Selecting a crystal by effective electron mass among crystals that contain zinc

Here, 12 crystals that contain zinc are candidates, and the task is to find one whose effective electron mass is 0.515 mₑ, within 0.020 mₑ. Effective electron mass is calculated for each in turn with PBE in CP2K 2026.2.

From earlier calculations, the minimum direct gap is known for every candidate:

```
candidate             minimum direct gap (eV)
Zn2WMoO8 (I-4)                          3.005
MgZnSe2 (Cm)                            1.575
ZnTeO4 (F-43m)                          0.987
MgZn2Cd2O5 (R3m)                        0.305
MgZnSiGeO6 (R3)                         3.428
MgZn3Se4 (I-42m)                        1.377
Ca3ZnF8 (Cmmm)                          5.589
HfZn2SiO6 (R3)                          3.428
KLaZnH6 (P3m1)                          1.751
Mg3ZnTe4 (P-43m)                        1.765
Zn2GaInO5 (P6_3/mmc)                    1.133
Mg3Zn4CdS8 (Pm)                         2.174
```

In earlier results for crystals that contain zinc, crystals with a larger minimum direct gap mostly show a larger effective electron mass, and the candidates are chosen accordingly. For the first candidate, Zn2WMoO8, the result is 1.103 mₑ. MgZn2Cd2O5 follows, as its minimum direct gap of 0.305 eV is smaller and the last result was too high. The result is 0.096 mₑ. From a linear estimate through the last two results, the target lies near a minimum direct gap of 1.428 eV. The closest remaining candidate is MgZn3Se4, at 1.377 eV, giving 0.110 mₑ. Too low. Next comes Mg3Zn4CdS8, whose minimum direct gap is larger at 2.174 eV, and it gives 0.200 mₑ. Across four runs, the search did not find the wanted crystal. Going by the results and the guiding rule, its minimum direct gap ought to be between 2.174 eV and 3.005 eV. None of the untried candidates is in that range. The closest result came from Mg3Zn4CdS8, at 0.200 mₑ.